The question considered here is the strain along [100] under uniaxial stress at which NiSbTe4 (P2/m) attains a uniaxial stress of 0.165 GPa, with a tolerance of 0.040 GPa. Calculations with LDA, carried out in CP2K, are used to answer it. Calculations are available only at -1.6, -0.8, +0.8 and +1.6 %.

The search begins at −0.8 %, where the result is −0.202 GPa.

More stretching needs more tensile stress, as is known. As the value so far is too low, the search continues with +0.8 %, which produces 0.160 GPa.

This lies within the tolerance, and no further runs are required.